## Adjusting the biaxial strain in the (0001) plane until SiSn (P3m1) has the wanted mean nearest-neighbour distance

I search for the biaxial strain in the (0001) plane that gives SiSn (P3m1) a mean nearest-neighbour distance of 2.6154 Å, within 0.0020 Å. The runs use PBE in GPAW 26.7.0. Keep in mind that the setup allows -1.5, 0, +1.5 and +3 % and nothing else.

At -1.5 %, the first run comes out at 2.5685 Å. The value so far is too low. Since stretching a crystal usually moves its atoms apart, I move to 0 %, which gives 2.5863 Å. From the last two runs, a linear estimate gives about +2.5 %. The nearest available setting is +3 %, and there I get 2.6143 Å. That result is close enough to 2.6154 Å, and the search ends after three runs.

Here are all of those runs in one table, in the order I made them.

```
strain (%)  mean nearest-neighbour distance (Å)
-1.5                                     2.5685
0                                        2.5863
3                                        2.6143
```